This search concerns 11 crystals that contain silicon, of which one with an estimated Vickers hardness within 0.30 GPa of 8.86 GPa is to be found. Each candidate is evaluated separately in the unnamed code with PBEsol.

The table below lists the formation energy of the candidates, as determined in earlier calculations.

```
candidate         formation energy (eV/atom)
Si2Ge2SnC (P3m1)                       0.266
Si9Ge2Sn (P31m)                        0.057
Si9GeSn2 (Cm)                          0.091
Si7Ge4Sn (Cm)                          0.056
Si9Ge5 (R3m)                           0.015
Si5Ge7Sn2 (Imm2)                       0.049
SiGe4Sn3 (P-43m)                       0.053
SiGe4SnN8 (R3m)                       -0.140
Si8GeSn (P1)                           0.042
Si2GeN4 (P2_1/m)                      -0.858
Si13C (R3)                             0.049
```

Earlier results for crystals that contain silicon show that those with a higher formation energy mostly have a lower estimated Vickers hardness. This is used to guide the choice of candidates.

Starting with Si7Ge4Sn, a value of 7.66 GPa was obtained.

Being below the target, the result points to a lower formation energy. For Si9Ge5 (formation energy 0.015 eV/atom), the calculation gave 8.77 GPa.

The result lies within the tolerance, and the crystal is taken as the one that was looked for.